Which of 12 films with (0001) faces that contain germanium has a work function of 4.1 eV, within 0.1 eV? The work function is calculated with PBEsol in GPAW 26.7.0 for one candidate at a time. The mean nearest-neighbour distance of each candidate is known from earlier calculations:

```
candidate        crystal structure                               film  mean nearest-neighbour distance (Å)
TaWGe4(0001)                     –              9 Å, W at the surface                                 2.58
Ge2Sn2Br(0001)                   –  14 Å, H-capped, Br at the surface                                 2.51
TaSiGe(0001)                P3_212                              4.4 Å                                 2.55
TaVGe4(0001)                     –              9 Å, V at the surface                                 2.57
TaGe2(0001)                 P6_222                              6.7 Å                                 2.65
Fe3Ge(0001)               P6_3/mmc                              4.2 Å                                 2.45
GeSb3(0001)                      –            15 Å, Ge at the surface                                 2.84
Ta5Ge6As4(0001)                  –            11 Å, As at the surface                                 2.64
Mn3Ge(0001)               P6_3/mmc                              8.2 Å                                 2.41
Ge(0001)                  P6_3/mmc                             12.4 Å                                 2.85
VGe2(0001)                  P6_222                              6.6 Å                                 2.57
Ta5Si4Ge6(0001)                  –            11 Å, Si at the surface                                 2.58
```

Among films with (0001) faces that contain germanium, a larger mean nearest-neighbour distance mostly goes with a smaller work function, according to earlier results. The search uses this.

1. The search begins with TaSiGe(0001), which gives 4.4 eV.
2. Above target. TaGe2(0001), whose mean nearest-neighbour distance is larger at 2.65 Å, gives 4.4 eV.
3. Too high. Next is GeSb3(0001), with the larger mean nearest-neighbour distance of 2.84 Å, giving 4.7 eV.
4. Against the rule of thumb, GeSb3(0001) lies further from the target. So mean nearest-neighbour distance does not decide alone. The search goes on. A candidate with a larger mean nearest-neighbour distance should bring the value down. The next one is Ge(0001), whose mean nearest-neighbour distance is 2.85 Å, and it gives 4.1 eV.

This crystal satisfies the search for 4.1 eV. Total: four runs.